Selecting among crystals that contain germanium by mean nearest-neighbour distance

We search 12 crystals that contain germanium for a mean nearest-neighbour distance of 2.49 Å, allowing 0.02 Å. One candidate at a time is calculated with PBE in GPAW. The mean atomic mass of each candidate is already known and is listed below.

```
candidate                  mean atomic mass (u)
Ga3InGe2S8 (C222)                         51.84
AgGe2BiP4 (I-4)                           73.25
ZnGeAsP (R3m)                             60.98
SiGe (Pnma)                               50.36
MgCo6Si3Ge3 (P-6m2)                       52.31
SrGeO3 (cubic perovskite)                 41.65
Ga3Ge2BiS8 (C222)                         58.56
Ta3SiGe4 (P-43m)                         107.68
HfZnCdGeO6 (R3)                           52.49
Be2SiGeAs2P2 (P1)                         41.32
MoSiGe (Cmmm)                             65.55
SiGeSn2O8 (P1)                            38.84
```

The choice of candidate rests on a trend from earlier results for crystals that contain germanium. Those with a higher mean atomic mass mostly show a larger mean nearest-neighbour distance.

Starting with AgGe2BiP4, the mean nearest-neighbour distance comes out as 2.44 Å. Too low, so we move to a higher mean atomic mass. For Ta3SiGe4, with 107.68 u, the result is 2.48 Å. Its value matches the target of 2.49 Å within the tolerance, so this is the crystal we were looking for.